One candidate at a time, the mean nearest-neighbour distance of 14 crystals of four elements is calculated with PBE in VASP 6.6.1 until one comes to 2.5804 Å, within 0.0300 Å. The mean atomic mass of each candidate is already known and is listed below.

```
candidate    structure  mean atomic mass (u)
ZrMnOsMo         I-4m2                   108
AlGa3Au2P6          Cm                    68
KLiZrS3           Cmcm                    39
LaYAl2O6          Imm2                    38
MgHg2Te2Se        Imm2                   127
Zr2HfTiN4        P-6m2                    58
La2ScTiO6       P4/mmm                    47
BaSr2Ti3O9        P3m1                    40
Co3PtSi3Ge          Pm                    66
BaZn4Pb7S12         Pm                    93
GaIn5As2N4          Cm                    71
Fe2CoNiB4           Pm                    34
Ga4In2As3P3       P3m1                    69
Ta3Nb2VN6           Pm                    72
```

Earlier results for crystals of four elements show that those with a higher mean atomic mass mostly have a larger mean nearest-neighbour distance. This guides the choice.

First calculated: Co3PtSi3Ge, at 2.3150 Å. The value is below the target, so BaZn4Pb7S12 comes next. Its mean atomic mass, 93 u, is higher, and its result is 2.5407 Å. From the last two points, a linear estimate points to a mean atomic mass of roughly 98 u. ZrMnOsMo, with 108 u, is the nearest candidate left. Its result is 2.7330 Å. The search ended without a match. The wanted crystal should have a mean atomic mass between 93 u and 108 u. None of the untried candidates lies in this interval. Closest: BaZn4Pb7S12, with 2.5407 Å.